At which share of Bi replaced by Sb does NaBiSe2 (Fd-3m) reach a formation energy of -0.71 eV/atom, within 0.01 eV/atom? We answer that by running PBE calculations in GPAW. Keep in mind that the choices are 0, 25, 50, 75 and 100 %. We can't do a run at any other setting.

Starting at 75 %, we get -0.66 eV/atom. That's too high, and from one run we can't tell which way to go, so we try 50 %. It gives -0.68 eV/atom. Good direction, so we keep going to 25 %, which gives -0.71 eV/atom. This is close enough to -0.71 eV/atom, within the tolerance, so the search is done after three runs.